# Hf2CN (R-3m): finding the strain along [100] under uniaxial stress for a given volume per atom

Find the strain along [100] under uniaxial stress that brings the volume per atom of Hf2CN (R-3m) to 12.19 Å³ within 0.01 Å³. Calculations use PBE in VASP. Calculations can only be run at the following settings: -0.5, 0, +0.5 and +1 %.

A first calculation at +0.5 % yields 12.16 Å³.

The value so far is too low. Since stretching a crystal usually gives it more volume, the next setting to try is +1 %, which gives 12.19 Å³. That is close enough to the target, so we stop here.